Using PBEsol in the unnamed code, I calculated the mean nearest-neighbour distance for one candidate at a time, to find which of 16 crystals of four elements reaches 2.14 Å within 0.03 Å. For all candidates the mean atomic mass was already available, as follows:

```
candidate   structure  mean atomic mass (u)
ZrTaCN           P3m1                    75
YSb2BrO4       P4/mmm                    60
Mg2SiSnN4          Pm                    31
BaGeCO           P3m1                    59
Ba2InAsO6      P4/mmm                    56
RuMo3CN3         P3m1                    55
LiZr4CuS8       F-43m                    49
HfMoCN           P3m1                    75
YNb3Mn3Ge6       P6mm                    74
SrSc2HfO6      Pmc2_1                    45
MgHg3S3O         P3m1                    92
SrZnGaPt          R3m                   104
ZnCdSb2O7        Imma                    48
TaWSi2Ge2        Amm2                    94
CaGe2Sn3O6         Cm                    53
Al3CoNiRu        P3m1                    50
```

To choose the next candidate, I relied on earlier results for crystals of four elements: those with a higher mean atomic mass mostly show a larger mean nearest-neighbour distance.

The first candidate was CaGe2Sn3O6, for which the mean nearest-neighbour distance came out as 2.09 Å. This value is too low. A higher mean atomic mass was called for, so I chose BaGeCO, at 59 u, which gave 2.13 Å. This is the crystal sought. The search took two runs in total.